We seek the pressure at which the maximum atomic spin moment of Fe3Si (Fm-3m) reaches 2.43 μB within 0.01 μB, using calculations with PBE in GPAW with local orbitals. Calculations are available only at 0, 5, 10 and 20 GPa.

A first run at 0 GPa gives 2.46 μB. The first run used an extreme setting and gave a value above the target, so only settings on one side remain. The next is 5 GPa, which gives 2.43 μB. The result matches the target of 2.43 μB within tolerance, and no further runs are needed.